### Effect of biaxial strain in the (111) plane on the Fermi velocity of LiMg2Pt (Heusler)

The biaxial strain in the (111) plane is varied until the calculated Fermi velocity of LiMg2Pt (Heusler) comes within 0.01 ×10⁵ m/s of 8.22 ×10⁵ m/s. All runs use PBE in SIESTA. No settings other than -1, 0, +1 and +2 % are accessible to calculation.

A first calculation at 0 % gives a value of 8.29 ×10⁵ m/s.

With the value too high and the trend unknown, the next run is placed at +1 %, giving 8.22 ×10⁵ m/s.

This result lies within the tolerance, and the search ended.